The question addressed is which of 8 crystals of 5 elements reaches a band gap of 1.34 eV, within 0.10 eV. The band gap is obtained candidate by candidate from r2SCAN calculations in GPAW 26.7.0. The formation energy of each candidate is known from earlier calculations and is listed below.

| candidate | structure | formation energy (eV/atom) |
|---|---|---|
| BaSrHfSnO6 | P4_2/m | -3.06 |
| Sc2AlInSi4O14 | C2 | -3.06 |
| Mg2ZnAl3Sb3Te3 | Cm | -0.55 |
| Cs2Y2Hg2Se3S3 | Cm | -1.51 |
| LaYCu2Te2O2 | P4mm | -2.05 |
| Mg2Zn3CdTe2Se4 | Cm | -0.92 |
| Ba3SrCa2Mo2O12 | P-4m2 | -2.91 |
| TiSn3Te3SeS4 | Cm | -0.53 |

In earlier results for crystals of 5 elements, the crystals with a higher formation energy mostly have a smaller band gap. The search makes use of this. LaYCu2Te2O2 is calculated first. Its band gap is 1.50 eV. The value is above the target. A higher formation energy is therefore sought, and Cs2Y2Hg2Se3S3 (-1.51 eV/atom) is calculated next, giving 2.10 eV. The result for Cs2Y2Hg2Se3S3 moved away from the target, contrary to the rule of thumb. The formation energy is evidently not the only factor, and the search continues. Since the result is too high, the search moves to a higher formation energy. The candidate Mg2Zn3CdTe2Se4, whose formation energy is -0.92 eV/atom, gives 1.30 eV. It is thus the crystal that was sought, and the search ends here.